The task is to find the biaxial strain in the (001) plane at which the minimum direct gap of CsI (rock salt) reaches 3.82 eV, within 0.01 eV. This is determined by calculations with PBE+D3(BJ) in CP2K. Calculations are available only at the following settings: -3, -1.5, 0, +1.5 and +3 %.

At -3 %, the calculated value is 4.06 eV. Starting from an end setting gave a result that is too high. The search therefore proceeds in the one direction left open, to 0 %, where the result is 3.95 eV. The linear estimate is +3.5 %. The next run is therefore at +3 %, and it gives 3.80 eV. Since the results at 0 % and +3 % bracket the target, +1.5 % is tried next and yields 3.87 eV. Settings +1.5 % and +3 % are adjacent among those available, and the target of 3.82 eV lies between their results. Neither result is within the tolerance. The closest is that of +3 %, at 3.80 eV. Linear interpolation between the two results reaches 3.82 eV at about +2.6 %.